This section records a search among 10 crystals of space group Fmmm for one with a density of 7.31 g/cm³, within 0.40 g/cm³. Each candidate was calculated in turn with PBEsol in VASP. For all candidates, the mean atomic mass was known beforehand. It is listed here.

```
candidate,mean atomic mass (u)
Y,88.9
Zn,65.4
Re,186.2
In,114.8
Nb2Ru,95.6
Tl,204.4
Sb,121.8
Hf,178.5
Rb,85.5
Li,6.9
```

Among crystals of space group Fmmm, earlier results show that those with a higher mean atomic mass mostly have a higher density. I used this to guide the choice.

For the first candidate, Hf, the density is 12.68 g/cm³. The result lies above the target, so the next candidate was Sb, with a lower mean atomic mass of 121.8 u. Its result is 7.80 g/cm³. A straight line through the last two results puts the target at a mean atomic mass of about 116.1 u. Of the remaining candidates, In comes closest (114.8 u), and it gives 7.46 g/cm³. This crystal is the one I was looking for.